**AlGa2InSb4 (Pm): reaching a target density by varying the share of Sb replaced by As**

For AlGa2InSb4 (Pm), the task is to find the share of Sb replaced by As at which the density comes to 5.25 g/cm³, give or take 0.01 g/cm³. The runs were done with PBEsol in VASP. One thing to be aware of is that the setting cannot be varied freely. Runs are possible at 0, 25, 50, 75 and 100 % and at no other values.

Starting at 75 %, the value is 5.12 g/cm³.

This is below the target. With only one point it is not clear in which direction to move, so I tried 25 % next, which gives 5.23 g/cm³.

Moving in the same direction was correct but did not go far enough. At 0 %, further along, the value is 5.28 g/cm³.

The search ends without a match. The target of 5.25 g/cm³ falls between the results for the neighbouring settings 0 % and 25 %, and both miss it by more than the tolerance. 25 % comes closest, with 5.23 g/cm³. Interpolating linearly, the target would be reached at roughly 15 %.